We sought, among 10 crystals that contain strontium, a crystal with a formation energy of -3.3270 eV/atom to within 0.1000 eV/atom. Candidates were calculated one after another with LDA using SIESTA. For each candidate, the mean nearest-neighbour distance is already available from earlier calculations and is given in the table below.

```
candidate           mean nearest-neighbour distance (Å)
SrCu2Ge2 (I4/mmm)                                2.5817
SrNi2Ge2 (I4/mmm)                                2.5023
Sr2ZrSnO6 (C2/m)                                 2.1434
SrFe2As2 (I4/mmm)                                2.4653
BaSrHf2O6 (P4/mmm)                               2.2038
SrHfSb6 (P4/mmm)                                 3.1803
Sr2HfSnO6 (P4/m)                                 2.1509
Sr3PbS4 (Pm-3m)                                  2.9562
SrCaF4 (Fd-3m)                                   2.3502
SrCaZr2O6 (I-42m)                                2.1525
```

Earlier results establish a tendency within crystals that contain strontium: those with a larger mean nearest-neighbour distance mostly have a higher formation energy. The candidates were chosen with this in mind.

The search started with Sr3PbS4, whose formation energy comes out as -2.0329 eV/atom. With the value above the target, the search moved to SrCu2Ge2, a crystal with a smaller mean nearest-neighbour distance (2.5817 Å), which gives -0.4171 eV/atom. Contrary to the rule of thumb, the result for SrCu2Ge2 moved away from the target, indicating that the mean nearest-neighbour distance is not the only factor. To lower the result, we selected a crystal with a smaller mean nearest-neighbour distance: Sr2ZrSnO6, at 2.1434 Å. Its calculation yields -3.2412 eV/atom. As this value matches the target within the tolerance, the search ends with this crystal, after three runs in total.